**Searching crystals that contain boron for a target effective electron mass**

The target is an effective electron mass of 0.486 mₑ, with a tolerance of 0.030 mₑ. There are 15 crystals that contain boron to choose from. Each effective electron mass comes from a PBE+D3(BJ) calculation in VASP.

The table below lists the band gap of each candidate. These values come from earlier calculations.

\begin{tabular}{lr}
\hline
candidate & band gap (eV) \\
\hline
InB3N4 (P-43m) & 3.42 \\
Al2GaB3N6 (Cm) & 1.50 \\
B3PN2 (Amm2) & 0.64 \\
GaB5P2N4 (Cm) & 0.73 \\
InB7N8 (Amm2) & 0.34 \\
AlBN2 (P-3m1) & 2.10 \\
AlB2N3 (P6\_3/mmc) & 2.39 \\
Al2InB3N6 (Amm2) & 1.63 \\
ScB5N6 (P-62m) & 2.39 \\
Ga2InBN4 (Cm) & 1.06 \\
AlB7P2N6 (Cm) & 0.57 \\
Al2B4P3N3 (Amm2) & 0.43 \\
AlB4N5 (Fmm2) & 2.65 \\
InB5N6 (P-62m) & 3.10 \\
InB6N7 (Fmm2) & 2.95 \\
\hline
\end{tabular}

For crystals that contain boron, earlier data link band gap and effective electron mass. A larger band gap mostly comes with a larger effective electron mass. The search follows this link.

The first candidate is InB3N4. Its effective electron mass comes out as 0.903 mₑ. This is too high. So a crystal with a smaller band gap is next: Al2InB3N6, with 1.63 eV. It gives 0.460 mₑ. The result is within the tolerance of the target. This crystal is the answer, found after two runs.